Which of 11 crystals that contain strontium has a mean nearest-neighbour distance of 2.52 Å, within 0.02 Å? We calculate the mean nearest-neighbour distance with WC in SIESTA, one candidate at a time.

For every candidate, the mean atomic mass is already known. The table lists it.

```
candidate   structure  mean atomic mass (u)
Sr2ScTaO6        Pmm2                    50
SrBiAsS6         P312                    63
KSrNb2O6       P4/mmm                    41
BaSrMnCoO5       Pmmm                    47
Sr2H2BrCl        P4mm                    49
SrCd4          I4/mmm                   107
SrZrHfPbO6      F-43m                    66
Sr2TiPbO6       Fm-3m                    53
BaSrZr2O6       I-42m                    50
SrSe2          I4/mcm                    82
Sr2ZrTiO6       Fm-3m                    41
```

Among crystals that contain strontium, earlier results show that the mean nearest-neighbour distance is mostly larger when the mean atomic mass is higher. This guides our choice of candidate.

Starting with SrCd4, we get a mean nearest-neighbour distance of 2.95 Å. Too high. The next candidate should have a lower mean atomic mass, so we take SrSe2, at 82 u, and get 2.71 Å. A linear estimate from the last two results suggests a mean atomic mass of about 62 u. Among the crystals still left, SrBiAsS6 is nearest, at 63 u. Its result is 2.51 Å. This is within the tolerance of the target, so this crystal is the one we were looking for.